## Crystals of three elements: crystal with a given effective hole mass

Of 9 crystals of three elements, one with an effective hole mass of 1.230 mₑ, within 0.040 mₑ, is sought. Each candidate is calculated in turn with MS1 in VASP.

For each candidate, the band gap is already available from earlier calculations:

| candidate | structure | band gap (eV) |
|---|---|---|
| MgGa2Se4 | I-4 | 2.4 |
| LaAlSe3 | R-3c | 1.0 |
| Ba3Ga2O6 | I4/mmm | 1.3 |
| TiCdN2 | I-42d | 2.1 |
| CaTiN2 | I-42d | 3.0 |
| MgGa2Te4 | I-4 | 1.8 |
| Al2GeSe | I-42d | 1.7 |
| SrAg2Te2 | P-3m1 | 1.1 |
| MgCdS2 | P3m1 | 2.5 |

For crystals of three elements, earlier results indicate that band gap and effective hole mass mostly rise together: a larger band gap usually means a larger effective hole mass. The next candidate is picked on this basis.

The first candidate is MgCdS2. Its effective hole mass: 0.582 mₑ. The result falls short of the target. Next: CaTiN2, whose band gap is larger (3.0 eV). Result: 1.245 mₑ. The target is 1.230 mₑ, and this crystal meets it. Total: two runs.